Finding the pressure that gives Sr2PtTeO6 (I4/m) a chosen volume per atom

The volume per atom of Sr2PtTeO6 (I4/m) is to be brought to 13.69 Å³, within 0.03 Å³, by varying the pressure. Each run is a PBE calculation in VASP. The accessible settings are limited to 0, 2, 4 and 6 GPa.

At 6 GPa the first run gives 13.35 Å³.

So far the value is too low, and pressure lowers the volume per atom. Hence the next run uses 4 GPa. Result: 13.52 Å³.

The last two runs give a linear estimate of about 2.0 GPa. At 2 GPa, the nearest available setting, the result is 13.70 Å³.

The result is close enough to 13.69 Å³, and the search is complete after three runs.